**Finding the pressure that gives LiF (rock salt) a chosen mean nearest-neighbour distance**

The goal here is to find the pressure at which LiF (rock salt) has a mean nearest-neighbour distance of 1.9455 Å, within 0.0030 Å. We answer this with rSCAN, using VASP. The runs can only be made at the following settings: 0, 2.5, 5, 7.5 and 10 GPa.

A first calculation at 0 GPa yields 1.9819 Å.

At this point the value is too high. It is known that pressure usually brings the atoms closer together, so the search moves to 5 GPa. The result there is 1.9463 Å.

That is close enough to 1.9455 Å, and no further runs are needed.